Adjusting share of S replaced by Te to reach a target effective hole mass for Mg2SeS (R-3m)

Using PBEsol in the unnamed plane-wave code, I search for the share of S replaced by Te that gives Mg2SeS (R-3m) an effective hole mass of 0.317 mₑ, with a tolerance of 0.005 mₑ. The workflow only runs at a fixed set of settings, so I can choose among 0, 25, 50, 75 and 100 % and no other values.

I start at 50 %, which gives 0.331 mₑ. Since the result is too high and one point does not show the direction, I add a run at 0 %. It yields 0.393 mₑ.

Going the other way from the last step, I run at 75 % and obtain 0.317 mₑ. This result is close enough to the target of 0.317 mₑ, and I end the search after three runs.